**Finding a crystal with a chosen formation energy among crystals of space group P-6m2**

The question is which of 10 crystals of space group P-6m2 has a formation energy of −0.43 eV/atom, to within 0.05 eV/atom. To answer it, we calculate the formation energy candidate by candidate, using PBE in the unnamed plane-wave code.

Earlier calculations give us the mean nearest-neighbour distance of every candidate, listed here:

```
candidate    mean nearest-neighbour distance (Å)
TiNb3N4                                    2.208
La2Mn2N3Cl3                                2.303
TaNb2N3                                    2.233
ScZnSi                                     2.581
Ag6BiSb                                    2.830
Sc2CdPbO6                                  2.121
Cs3Ag3Bi2                                  3.325
Pb6TeSe4S                                  3.025
Al2CO                                      2.006
Na6BiSb                                    3.158
```

For crystals of space group P-6m2, a larger mean nearest-neighbour distance mostly goes with a higher formation energy, as earlier results show. That helps us decide which candidate to try. For Sc2CdPbO6, the first one we try, the formation energy is −1.94 eV/atom. The value is below the target. We move to a larger mean nearest-neighbour distance and pick Cs3Ag3Bi2, with 3.325 Å, which gives 0.15 eV/atom. If we draw a straight line through the last two results, the target falls at a mean nearest-neighbour distance of about 2.991 Å. The closest remaining candidate is Pb6TeSe4S (3.025 Å), which gives −0.46 eV/atom. This is the one we were after, with the target of −0.43 eV/atom met, and the search ends after three runs.